## Maximum zone-centre phonon frequency without LO shift across crystals of space group R-3m: a targeted search

Aim: to find which of 13 crystals of space group R-3m has a maximum zone-centre phonon frequency without LO shift of 483.7 cm⁻¹, within 20.0 cm⁻¹. The maximum zone-centre phonon frequency without LO shift is calculated with PET-MAD-S 1.6 in UPET, one candidate at a time.

The table below lists the volume per atom of each candidate, taken from earlier calculations.

```
candidate   volume per atom (Å³)
Li4IN                      15.65
Ag4AsF                     17.32
Au4C3                      15.51
Na3Ag2Cl5                  21.89
TaNb6N7                    10.83
BaPbCl2F2                  25.79
MgSn2Sb2                   28.50
PtPb3S8                    25.24
RbClF2                     19.01
HfTi2Nb2N5                 10.49
HfZn2AuPd4                 15.67
Hf2Nb3N5                   11.20
ScGaN2                     10.34
```

Within crystals of space group R-3m, the volume per atom and the maximum zone-centre phonon frequency without LO shift have so far tended to move in opposite directions, those with a larger volume per atom mostly having a lower maximum zone-centre phonon frequency without LO shift. This informs the selection.

Candidate 1: HfTi2Nb2N5. Result: 569.0 cm⁻¹. Since the value lies above the target, Au4C3 is chosen for its larger volume per atom of 15.51 Å³. Its result is 493.1 cm⁻¹. The search stops at Au4C3, whose result of 493.1 cm⁻¹ meets the target. Total: two runs.